Using PBEsol in Quantum ESPRESSO 7.5, runs at several settings of the biaxial strain in the (001) plane are made until the volume per atom of Zr2Ti2NbN5 (C2/m) lies within 0.020 Å³ of 10.297 Å³. The available settings are limited to -3, -2, -1 and 0 %.

At −1 %, the first run yields 10.423 Å³. It is known that stretching a crystal usually gives it more volume. With the value so far too high, the search moves to −3 %, which yields 10.157 Å³. A linear estimate from the last two runs places the target near −1.9 %. The closest setting that can be run is −2 %, and it gives 10.288 Å³. With this result inside the tolerance, the search is complete after three runs.